Picking one of the crystals that contain lanthanum by its effective hole mass

The task is to find, among 8 crystals that contain lanthanum, a crystal with an effective hole mass of 0.44 mₑ give or take 0.05 mₑ. We work through the candidates one by one, using WC in FLEUR. The crystal structures had been relaxed beforehand with r2SCAN. Earlier calculations provide the band gap of every candidate, as listed here.

```
candidate  structure  band gap (eV)
LaYAl2O6       P-3m1            3.4
LaScO3         P-6m2            1.5
LaTlS2          R-3m            2.0
LaScAl2O6      P-3m1            3.5
LaLuAl2O6      P-3m1            3.2
LaTlTe2         R-3m            1.1
LaLuO3          R-3c            3.8
LaTlSe2         R-3m            1.6
```

Earlier results show that, for crystals that contain lanthanum, the effective hole mass is mostly larger where the band gap is larger. This is the rule we use to pick candidates.

We begin with LaTlSe2, which gives 0.35 mₑ. Too low. The next candidate should have a larger band gap, so we pick LaTlS2, with 2.0 eV, and get 0.42 mₑ. So this crystal is the one we were searching for, and we can stop here.